From a pool of 16 crystals that contain gallium, one candidate at a time is calculated with PBEsol in Quantum ESPRESSO, with the goal of finding a formation energy of -1.14 eV/atom to within 0.09 eV/atom.

The candidates are listed below together with their volume per atom, as obtained in earlier calculations.

```
candidate     structure  volume per atom (Å³)
BaLiGaP2          I-4m2                  20.5
Ga2HgS4             I-4                  22.2
AlGa3SbP3           R3m                  22.1
Al2GaInN4         P-42m                  11.8
AlGaIn2Sb3As       Amm2                  30.0
RbGaSeO            Pmm2                  23.3
Ga2AsP             P3m1                  21.4
Y2GaInAs4        P4/mmm                  23.0
VGaS2              R-3m                  17.0
Y2GaInO6             R3                  12.7
LaGaSb2          C222_1                  26.8
Ga6AsP5              Cm                  20.5
LiGa              Fd-3m                  14.5
Ti2GaB         P6_3/mmc                  14.4
BaAlGaO3F2        P-62c                  13.1
YSc4GaN6             Cm                  11.5
```

Earlier results for crystals that contain gallium indicate that those with a larger volume per atom mostly also have a higher formation energy, and this trend guides the choice of candidates.

1. The initial calculation, for LaGaSb2, returns a formation energy of -0.72 eV/atom.
2. As this exceeds the target, a crystal with a smaller volume per atom is chosen next: RbGaSeO, with 23.3 Å³, which gives -1.11 eV/atom.

After two runs, RbGaSeO is found to give -1.11 eV/atom, within tolerance of the target.